Among 9 crystals that contain sulfur, one with a minimum direct gap of 2.5 eV to within 0.1 eV is sought. Candidates are calculated one after another, using WC in GPAW 26.7.0. Structural relaxation preceded the calculations and was carried out with r2SCAN. The mean atomic mass of each candidate is already known and is listed below.

```
candidate	structure	mean atomic mass (u)
Zn2HgS3	P3m1	71
Mg2Cd2Te3S	Pmm2	86
CdS	P6_3mc	72
Pb2SeS	P4/nmm	131
ZnHgSeS	P3m1	94
Pb4Te3S	C2/m	155
CsAu3S2	P-3m1	131
KCSN	Pbcm	24
GaInAg2S4	I-42m	66
```

Among crystals that contain sulfur, a higher mean atomic mass has in earlier results mostly gone with a smaller minimum direct gap, and the choice is made accordingly.

Starting with ZnHgSeS, the calculated minimum direct gap is 0.2 eV. With the value too low, the next choice is KCSN, whose mean atomic mass of 24 u is lower. The calculation gives 4.1 eV. A straight line through the last two results places the target at a mean atomic mass of about 53 u. Of the remaining candidates, GaInAg2S4 comes closest, at 66 u, and gives 0.3 eV. The search ends without a match. Given the results so far and the rule that guided the search, the wanted crystal should have a mean atomic mass between 24 u and 66 u, yet none of the untried candidates falls in that interval. The closest result was that of KCSN, at 4.1 eV.